**Among crystals that contain iodine, a crystal with the wanted effective electron mass**

Among 11 crystals that contain iodine, we look for one whose effective electron mass comes to 0.69 mₑ, with a tolerance of 0.02 mₑ. We compute the effective electron mass candidate by candidate, using mBJ in VASP 6.6.1. The crystal structures come from an earlier relaxation with r2SCAN. Earlier calculations give the band gap of each candidate, as listed below.

```
candidate          band gap (eV)
Tl2SnI6 (Fm-3m)            0.443
Cs2TeI3Cl3 (Fmm2)          2.112
RbGeI3 (R3m)               1.143
SnH5CI3N2 (Amm2)           1.180
Cs2PtI6 (Fm-3m)            1.095
Rb2Au2I5Cl (Cm)            0.620
CsKGe2I6 (R3m)             1.278
CsIO3 (R3m)                3.960
KGeI3 (R3m)                1.289
KMgNiIO6 (P312)            3.961
TlGeI3 (R3m)               1.204
```

Among crystals that contain iodine, a larger band gap mostly goes with a larger effective electron mass, according to earlier results. This guides which candidate I pick next.

1. The first candidate is Cs2PtI6, and its effective electron mass is 0.54 mₑ.
2. Since the last value is too low, the next candidate is KGeI3, with a larger band gap of 1.289 eV. We obtain 0.35 mₑ.
3. The rule of thumb fails for KGeI3, whose result lies further from the target. Clearly the band gap does not tell the whole story, and the search goes on. Because the result is too low, we move to a larger band gap and choose Cs2TeI3Cl3 (2.112 eV). Its result is 0.68 mₑ.

That is close enough to 0.69 mₑ, and the search ends with this crystal.